Using PBE in GPAW, candidates from 10 films that contain bismuth are calculated in turn to find a net spin moment per atom of 0.881 μB, within 0.040 μB. Each candidate and its density of states near the Fermi level, computed earlier:

```
candidate            crystal structure                     film  DOS within 0.2 eV of the Fermi level (states/eV per atom)
Fe2CuAuBi2(001)                  P-4m2                    7.6 Å                                                       1.04
CaMnBi2(100)                    P4/nmm                    4.6 Å                                                       0.47
Nb3Mn3Bi2As4(10-10)                  –   9 Å, Bi at the surface                                                       0.76
VMnBi2(11-20)                    P-3m1                    6.3 Å                                                       0.90
SrFe2BiAs(101)                       –   8 Å, Bi at the surface                                                       0.81
MnBi(10-10)                  NiAs type                    3.7 Å                                                       0.49
Mn2BiSb(11-20)                   P-6m2                    4.2 Å                                                       0.70
Mn3Bi2P(10-10)                       –   11 Å, P at the surface                                                       0.50
VAlBi(0001)                     P3_112                    4.8 Å                                                       0.75
Mn3Bi2As(10-10)                      –  11 Å, As at the surface                                                       0.47
```

Among films that contain bismuth, a higher density of states near the Fermi level has mostly gone with a smaller net spin moment per atom in earlier results, so that guides which candidate to try.

Mn3Bi2As(10-10) is calculated first and gives 1.783 μB. The value lies above the target. A higher density of states near the Fermi level is called for, and SrFe2BiAs(101), at 0.81 states/eV per atom, gives 0.833 μB. Following a straight line through the last two results, a density of states near the Fermi level of about 0.79 states/eV per atom should fit. Nb3Mn3Bi2As4(10-10), with 0.76 states/eV per atom, is the nearest remaining and gives 0.889 μB. This is the crystal sought, and the search ends.